To find which of 15 crystals of space group Cm reaches an effective hole mass of 1.52 mₑ (within 0.10 mₑ), candidates were run one by one with PBEsol in SIESTA 5.4.2.

For each candidate, the minimum direct gap is already known from earlier calculations:

```
candidate    minimum direct gap (eV)
Al4InSb5                       1.115
ZnPbS2                         1.553
LuTa2AlSe8                     0.435
MgZnSn2O6                      1.427
Sc3InO6                        3.515
Sc2Ge2Te4Se                    0.721
MgZnSe2                        1.984
Ge4SnTe5                       0.379
Li3TaNb2O9                     2.840
AlIn2N3                        0.673
Mg2ZnCdTe4                     1.610
NbVO5                          1.887
NaLaZr2O6                      3.615
NbVWO8                         1.722
Zn2CdHgTe4                     0.528
```

For crystals of space group Cm, earlier results link a larger minimum direct gap to a larger effective hole mass in most cases. The choice of candidates follows that trend.

First up is AlIn2N3, at 0.30 mₑ.

With the result too low, the search moves to MgZnSe2, whose minimum direct gap is 1.984 eV, a larger value. It yields 0.38 mₑ.

Next, Sc3InO6, picked for its larger minimum direct gap of 3.515 eV because the last value was too low. It returns 2.55 mₑ.

Linear estimate from the last two results: a minimum direct gap of about 2.788 eV. The closest candidate left is Li3TaNb2O9, at 2.840 eV, which yields 1.55 mₑ.

Since this crystal fits, the search stops after four runs.